Among 12 crystals that contain bismuth, we look for one with a volume per atom of 19.31 Å³, within 0.90 Å³. Each candidate is calculated in turn, using PBE in the unnamed code.

The mean atomic mass is already known for every candidate and is listed below.

\begin{tabular}{lrr}
\hline
candidate & structure & mean atomic mass (u) \\
\hline
ScBiO3 & R32 & 60.39 \\
LiHf2BiO6 & P4/mmm & 66.89 \\
KNb2BiO6 & Fm-3m & 52.99 \\
GeBi2Te4 & I-4m2 & 143.00 \\
Fe2RuBiO6 & R3 & 51.77 \\
Bi2Te & P-3m1 & 181.85 \\
In6BiSb & P-6m2 & 127.46 \\
Li6BiAs & P4/mmm & 40.69 \\
LaScAlBiO6 & R3 & 51.58 \\
SnBi2Te4 & I-4m2 & 149.58 \\
GaInAg9Bi & P3m1 & 113.70 \\
Mg6BiSbAs2 & Ama2 & 62.64 \\
\hline
\end{tabular}

For crystals that contain bismuth, previous results suggest that the volume per atom is mostly larger where the mean atomic mass is higher. The choice is guided by this.

For the first candidate, Bi2Te, the calculation gives 35.49 Å³.

The result lies above the target. We therefore move to GaInAg9Bi, with a lower mean atomic mass of 113.70 u, and obtain 19.31 Å³.

This result is within the tolerance of the target value, so the search stops, having needed two runs.